# A search among crystals of space group P6/mmm that contain gold for a chosen lattice parameter a

In this section I look among 10 crystals of space group P6/mmm that contain gold for one whose lattice parameter a is 4.732 Å, to within 0.050 Å. Each candidate was calculated in turn with PET-OMat-S, using UPET. The following table shows the mean atomic mass for each candidate, known in advance.

| candidate | mean atomic mass (u) |
|---|---|
| NaAu2 | 139.0 |
| RbAu5 | 178.4 |
| LaAu2 | 177.6 |
| KAu5 | 170.7 |
| BaAu5 | 187.0 |
| NaAu5 | 168.0 |
| BaAu2 | 177.1 |
| SrAu5 | 178.7 |
| CaHfAu10 | 182.4 |
| LiAu2 | 133.6 |

My choice is guided by earlier results for crystals of space group P6/mmm that contain gold, in which those with a higher mean atomic mass mostly also show a larger lattice parameter a.

A first calculation, for CaHfAu10, gives 5.427 Å.

This is too high, so I turned to a crystal with a lower mean atomic mass: NaAu5, whose mean atomic mass is 168.0 u. It gives 5.632 Å.

Contrary to expectation, NaAu5 moves the result away from the target. The mean atomic mass is thus only a partial guide, but I keep to the search. As the value is too high, I went on to LiAu2, whose mean atomic mass of 133.6 u is lower. The calculation gives 4.722 Å.

I stop here, since this crystal meets the target of 4.732 Å.